Target: lattice parameter b of CaBr2 (Pnnm) equal to 7.279 Å within 0.020 Å, varying share of Br replaced by I. Method PBEsol, code VASP. Only 0, 12.5, 62.5, 75 and 100 % can be run, and nothing in between.

Starting at 100 % gives 7.490 Å. Too high at the extreme setting means the remaining settings are all on one side. The next run uses 75 % and returns 7.330 Å. A straight line through the last two runs hits the target at about 67 %. The nearest available setting is 62.5 %, which gives 7.247 Å. The target of 7.279 Å falls between the results for 62.5 % and 75 %, which are adjacent settings, and both miss it by more than the tolerance. Best available: 62.5 %, giving 7.247 Å. A straight line between the two reaches the target near 67 %.